Problem: which of 10 crystals of two elements has a basal-plane Drude plasma energy of 3.871 eV, to within 0.090 eV? We calculate the basal-plane Drude plasma energy with r2SCAN+rVV10 in the unnamed plane-wave code, one candidate at a time.

Before starting, it helps to collect what earlier calculations tell us about the volume per atom of each candidate:

| candidate | structure | volume per atom (Å³) |
|---|---|---|
| IrW | P4/mmm | 14.8 |
| CoW | P4/mmm | 12.7 |
| InNi3 | I4/mmm | 12.5 |
| AuSn2 | R-3m | 24.6 |
| InAg3 | I4/mmm | 18.0 |
| CuW | P4/mmm | 13.6 |
| RhW | P4/mmm | 14.5 |
| AgPd | P4/nmm | 15.7 |
| AgSn2 | R-3m | 24.9 |
| CuSn2 | fluorite | 21.8 |

Earlier results for crystals of two elements show that those with a larger volume per atom mostly have a higher basal-plane Drude plasma energy. We use this to decide which candidate to try next.

Our first candidate, CoW, gives 7.121 eV. That is too high, so the next candidate has a smaller volume per atom: InNi3, with 12.5 Å³. It gives 3.922 eV. So this is the crystal we were looking for.